# Finding the biaxial strain in the (0001) plane that gives Sc2CS (P3m1) a target minimum direct gap

For Sc2CS (P3m1), find the biaxial strain in the (0001) plane that gives a minimum direct gap of 1.213 eV, to within 0.010 eV. You compute each setting with PBE in Quantum ESPRESSO. You can run the calculation only at -2.25, -1.5, -0.75 and 0 %.

The first run, at −2.25 %, gives 1.150 eV. Since the first run sits at an end of the available range and falls short of the target, the search continues on the one side that is left. The next run uses −0.75 % and gives 1.279 eV. A linear estimate from the last two runs points to about −1.52 %. You take the closest setting, −1.5 %, and get 1.214 eV. With this result the search is complete.